Among 10 tellurium-doped crystals that contain iodine, one is to be found whose substitution energy equals 2.7 eV within a tolerance of 0.1 eV. The candidates are calculated one after another, with PBEsol in VASP. Earlier calculations give the distance to the site's neighbours of the candidates, which is tabulated below.

| candidate | crystal structure | defect | mean distance to neighbours (Å) |
|---|---|---|---|
| MgIBr | – | Te-doped, sheet, cell of 36 atoms | 2.872 |
| Cr5P4I4 | P3m1 | Te-doped, cell of 26 atoms | 2.678 |
| CuI | zinc blende | Te-doped, cell of 32 atoms | 2.475 |
| Hg2AsI | R3m | Te-doped, cell of 28 atoms | 2.847 |
| RbKIBr | P4/mmm | Te-doped, cell of 32 atoms | 3.496 |
| KI | CsCl type | Te-doped, cell of 32 atoms | 3.652 |
| AgI | wurtzite | Te-doped, cell of 36 atoms | 2.659 |
| KNaI2 | R-3m | Te-doped, cell of 28 atoms | 3.384 |
| Ba2AgIO6 | Fm-3m | Te-doped, cell of 40 atoms | 1.954 |
| Ca3PI3 | I4_132 | Te-doped, cell of 28 atoms | 3.094 |

For tellurium-doped crystals that contain iodine, earlier results indicate that the substitution energy is mostly higher where the distance to the site's neighbours is larger. This trend is used in choosing the next candidate.

1. A first calculation is made for Te-doped AgI, giving 1.3 eV.
2. As the result is too low, Te-doped KNaI2 is taken next, its distance to the site's neighbours of 3.384 Å being larger. The calculation gives 2.7 eV.

This crystal meets the target within the tolerance, and no further candidates are examined after two runs.